Using vdW-DF in SIESTA 5.4.2, we searched for the thickness of a film with (110) faces giving a band gap of 0.738 eV for Li3As (Fm-3m), to within 0.030 eV. Before these calculations, the crystal structures were relaxed with PBE. Runs were possible only at 6.5, 10.8, 15.2 and 19.5 Å.

We started at 19.5 Å, which gave 1.313 eV.

Because the first run, at an extreme setting, already gave a value that was too high, the search could only move in one direction. 15.2 Å came next and gave 1.253 eV.

The change was in the right direction but too small, so we went on to 10.8 Å, which gave 1.108 eV.

The last step went the right way but not far enough, so the next run was at 6.5 Å. It gave 0.746 eV.

It was within the tolerance, so the search stopped there.